# Which of the crystals of space group Pm has the wanted band gap

Among 9 crystals of space group Pm, we look for a band gap of 1.16 eV, within 0.08 eV. Calculations with GLLB-SC in GPAW 26.7.0 handle one candidate at a time. These calculations start from structures relaxed with r2SCAN. Before any calculation, the mean atomic mass of every candidate is at hand:

```
candidate       mean atomic mass (u)
MgZn3Cd4Te5Se3                    97
Zn3Cd3Te4Se2                     100
ZnCd2HgSe4                       101
MgZn3O4                           36
ZnCd2HgS4                         77
Sn4Te2SeS                        105
Ta2NbVO10                         48
ZnCd2HgTe4                       125
Cd4TeSeS2                         90
```

Earlier results for crystals of space group Pm show a pattern. Those with a higher mean atomic mass mostly have a smaller band gap. That helps steer the search.

The search opens with MgZn3O4. Its band gap is 2.98 eV.

That is too high, so the next candidate should have a higher mean atomic mass. The choice is MgZn3Cd4Te5Se3, whose mean atomic mass is 97 u. It gives 1.38 eV.

Drawing a straight line through the last two results suggests a mean atomic mass of about 105 u. Next is Sn4Te2SeS, which comes nearest with 105 u. It returns 1.14 eV.

The result falls within the tolerance. This is the crystal the search set out to find.